The task is to pick from 10 crystals that contain aluminium the one whose band gap comes within 0.1 eV of 2.0 eV. Calculations with PBEsol in CP2K are run for one candidate at a time. The volume per atom of every candidate is already known from earlier calculations, and the values are collected in the following table.

\begin{tabular}{lrr}
\hline
candidate & structure & volume per atom (Å³) \\
\hline
AlInO3 & R32 & 10.769 \\
AlGa2SbN4 & P-4m2 & 12.935 \\
BaAlGe & P-6m2 & 28.517 \\
Al2B2AsN3 & Amm2 & 12.208 \\
AlP & wurtzite & 20.796 \\
AlN & zinc blende & 10.606 \\
MgAl3GaCdO8 & R3m & 10.470 \\
Al3Cu2 & P-3m1 & 14.691 \\
VAlO4 & I-4m2 & 10.198 \\
MgAl4CdO8 & F-43m & 10.229 \\
\hline
\end{tabular}

Earlier results for crystals that contain aluminium show that volume per atom and band gap mostly move in opposite directions, so that a larger volume per atom tends to go with a smaller value of band gap. We use this to guide the choice among the candidates.

For BaAlGe, our first candidate, the result is 0.0 eV. We are below the target and therefore move to a smaller volume per atom. For AlP, at 20.796 Å³, we find 2.0 eV. This crystal is therefore the one we were looking for.